Which biaxial strain in the (001) plane gives SrCaTa2O6 (Imm2) a density of 8.09 g/cm³, within 0.02 g/cm³? We address this with PET-OMAD-S calculations in UPET. Calculations are available only at -3.6, -2.4, -1.2 and 0 %.

We start at 0 %. This gives 7.75 g/cm³.

The current result is too low. It is known that stretching a crystal usually lowers its density. This points to -2.4 %, which yields 7.97 g/cm³.

A straight line through the last two runs reaches the target near -3.7 %. The nearest available setting is -3.6 %. It gives 8.09 g/cm³.

The target, 8.09 g/cm³, is thus met within the tolerance. In total the search took three runs.